The task is to find an isotropic strain for LiCl (rock salt). At that isotropic strain, the shortest interatomic distance should be 2.573 Å, within 0.005 Å. Calculations with PBEsol in the unnamed plane-wave code answer this. The settings at which a calculation may be performed are restricted to -3, -2.5, -2, -1.5, -1, -0.5, 0, +0.5, +1, +1.5, +2, +2.5 and +3 %.

The first run is at 0 %. It gives 2.532 Å.

So far the result was too low. It is known that stretching the lattice lengthens the bonds. That pointed to +2 % as the next setting. The run gave 2.583 Å.

A linear estimate puts the target near +1.61 %. The nearest setting available is +1.5 %. There the result is 2.570 Å.

The value is close enough to the target. No further runs are needed.

The next table gathers the runs. Each row is one run, in the order it was made.

| strain (%) | shortest distance (Å) |
|---|---|
| 0 | 2.532 |
| 2 | 2.583 |
| 1.5 | 2.570 |